### Which of the single layers has the wanted in-plane Young's modulus

Among 14 single layers, one with an in-plane Young's modulus of 64 N/m, within 3 N/m, is sought. Calculations with PBE in GPAW 26.7.0 are run one candidate at a time. The mean nearest-neighbour distance of every candidate is known from earlier calculations. We list them below.

| candidate | mean nearest-neighbour distance (Å) |
|---|---|
| SnIBr | 3.0950 |
| MgSnO2 | 2.0647 |
| GeSnO4 | 1.9804 |
| GeSnSe4 | 2.6255 |
| GeSnS4 | 2.4738 |
| CuSnO2 | 2.0306 |
| TiSeS | 2.4702 |
| TaWSeS3 | 2.4586 |
| Ga6Te2SeS3 | 2.4780 |
| AlN | 1.8102 |
| GeBrN | 2.1865 |
| GaInTe2 | 2.7172 |
| GaInSeS | 2.5305 |
| NiO | 1.9156 |

For single layers, earlier results link the mean nearest-neighbour distance and the in-plane Young's modulus. A larger mean nearest-neighbour distance mostly means a lower in-plane Young's modulus. The choice of candidates follows this rule.

1. GeSnS4 is the first candidate. It gives 72 N/m.
2. The value exceeds the target. Ga6Te2SeS3, whose mean nearest-neighbour distance is larger at 2.4780 Å, is calculated next. It gives 64 N/m.

This crystal is the one we looked for. The search ends here.